My aim in this section is to find the biaxial strain in the (10-10) plane at which ZrGe2SnO6 (R3m) attains a minimum direct gap of 3.07 eV, to within 0.01 eV. The calculations were done with LAK, using VASP 6.6.1. Calculations are available only at the following settings: -1, 0, +1 and +2 %.

The run at 0 %, with which I began, gives 3.05 eV. This is too low. Since one run does not tell me in which direction to move, I made a second run at -1 %, which gives 3.08 eV. With this result inside the tolerance, no further runs are needed. The search took two runs. If I interpolate between the runs, the value 3.07 eV itself corresponds to about -0.67 %.